### Selection of crystals that contain tellurium with a given minimum direct gap

Which of 12 crystals that contain tellurium has a minimum direct gap of 2.120 eV, within 0.060 eV? The minimum direct gap is calculated with HSE06 in VASP 6.6.1, one candidate at a time. All calculations start from structures relaxed with PBEsol. The known mean atomic mass of the candidates is as follows.

```
candidate      structure  mean atomic mass (u)
WMoTeO9             P2/m                  45.9
Sr2NiTeO6           C2/m                  45.8
Zn3Hg3TeSe2S3       P31m                  98.3
Ge2TeSe              R3m                  88.0
Zn10TeSe8S            Cm                  72.3
Cd6Te2SeS3          P3m1                  92.1
Zn4Te2SeS          P-42m                  78.5
Al2Cu2Te3S            C2                  74.5
KIn3Sb2Te2         P-4m2                 110.3
MgCd3Te2Se2         P3m1                  96.8
HgPbTeSe             R3m                 153.6
Mg4TeS3             P3m1                  40.1
```

For crystals that contain tellurium, earlier results indicate that the minimum direct gap is mostly smaller where the mean atomic mass is higher. The choice of candidates follows this. We start with Ge2TeSe, which gives 0.673 eV. Being below the target, this calls for a lower mean atomic mass. Mg4TeS3, at 40.1 u, gives 2.270 eV. Joining the last two results by a straight line gives about 44.6 u as the mean atomic mass for the target. Sr2NiTeO6, with 45.8 u, is nearest among those left and gives 4.048 eV. Sr2NiTeO6 does not follow the expected trend: its result moved away from the target. Other factors besides the mean atomic mass matter, and further candidates are calculated. Being above the target, this calls for a higher mean atomic mass. Zn4Te2SeS, at 78.5 u, gives 1.952 eV. A straight line through the last two results puts the target at a mean atomic mass of about 75.9 u. Of the remaining candidates, Al2Cu2Te3S comes nearest (74.5 u) and gives 2.041 eV. This is too low, so a crystal with a lower mean atomic mass is next: Zn10TeSe8S, with a mean atomic mass of 72.3 u. It gives 2.095 eV. With a result inside the tolerance, this is the crystal sought, found after six runs.